The mean nearest-neighbour distance of HfSnO4 (Cmmm) depends on the strain along [010] under uniaxial stress. We look for the strain along [010] under uniaxial stress that gives 2.083 Å, within 0.001 Å. For this we run PBE calculations in VASP. The calculations can be done only at -1.5, -1, -0.5 and 0 %.

The first setting tried is 0 %. It yields 2.093 Å. So far the result is too high. Since stretching a crystal usually moves its atoms apart, we move to -0.5 %. The result is 2.091 Å. We moved toward the target but did not reach it. We continue to -1 %. This gives 2.087 Å. The last two runs give a linear estimate of about -1.50 %. The nearest available setting is -1.5 %. There we get 2.083 Å. This result matches 2.083 Å within the tolerance. So the search is complete.